We screen 10 crystals of three elements for a band gap of 0.49 eV, within 0.09 eV, calculating one candidate after another with r2SCAN in VASP 6.6.1. The underlying structures come from a prior relaxation with PBEsol.

Known values of the mean atomic mass for the candidates:

| candidate | mean atomic mass (u) |
|---|---|
| ScAlN2 (P4/mmm) | 25 |
| PbSnS2 (Imma) | 98 |
| LiRuP (P-62m) | 46 |
| NaNbO3 (R-3) | 33 |
| Ce2HfO6 (Immm) | 62 |
| Si3Pb3N8 (Pm) | 58 |
| NbWSi4 (I4_1/amd) | 65 |
| RuAsP (Pmn2_1) | 69 |
| Pd2SiGe (P2_1/m) | 78 |
| LaFe4Sb12 (Im-3) | 107 |

For crystals of three elements, earlier results show that a higher mean atomic mass mostly goes with a smaller band gap, and the choice of candidates follows this. We start with NbWSi4, which gives 0.00 eV. To raise the result, Si3Pb3N8 is chosen for its lower mean atomic mass of 58 u. It gives 0.47 eV. At 0.47 eV, Si3Pb3N8 reaches the target of 0.49 eV. In total, two runs were needed.